The question is which biaxial strain in the (0001) plane gives Zn2SiSnO6 (R3) a minimum direct gap of 2.785 eV, within 0.030 eV. It was answered by calculations with PW91 in VASP 6.6.1. Structures were relaxed with r2SCAN first, and the properties were then calculated on those fixed structures with a different method. Bear in mind that we can only look at -2.4, -1.2, 0, +1.2 and +2.4 %, since those are the settings for which runs can be done here.

A first calculation at +2.4 % yields 2.263 eV. The first run sat at one end of the available settings and its value came out too low. That leaves only the settings on one side, so the next run uses 0 %, which gives 2.622 eV. From the last two runs, a linear estimate places the target at about −1.1 %. At −1.2 %, the closest available setting, the result is 2.773 eV. This is within the tolerance of the target, so the search stops here after three runs.